The aim is to determine at which pressure the density of HCl (I4mm) reaches 1.903 g/cm³, within 0.020 g/cm³. This is addressed with calculations at the PET-MAD-S 1.6+D3(BJ) level in UPET 0.3.1. Calculations are available only at 0, 1, 2, 3 and 4 GPa.

At 3 GPa, the starting point, the calculation gives 2.007 g/cm³. So far the result is too high. It is known that pressure raises the density. The search therefore moves to 2 GPa, and the result there is 1.916 g/cm³. The value is thus close enough to the target of 1.903 g/cm³, and the search concludes.